# Finding the strain along [001] under uniaxial stress that gives KZnF3 (cubic perovskite) a chosen volume per atom

We want to know at which strain along [001] under uniaxial stress the volume per atom of KZnF3 (cubic perovskite) comes to 13.15 Å³, allowing a deviation of 0.01 Å³. Calculations with r2SCAN in VASP 6.6.1 give the answer. Keep in mind that the settings are fixed in advance. Only -2.25, -1.5, -0.75 and 0 % can be used.

At 0 %, the first run gives a value of 13.29 Å³. We know that stretching a crystal usually gives it more volume. With the current value too high, this points to -0.75 % as the next setting, which gives 13.24 Å³.

A linear estimate from the last two runs puts the target near -2.10 %. The nearest setting we can use is -2.25 %. It gives 13.15 Å³. The run at -2.25 % gives 13.15 Å³, which is close enough to 13.15 Å³. In total, the search took three runs.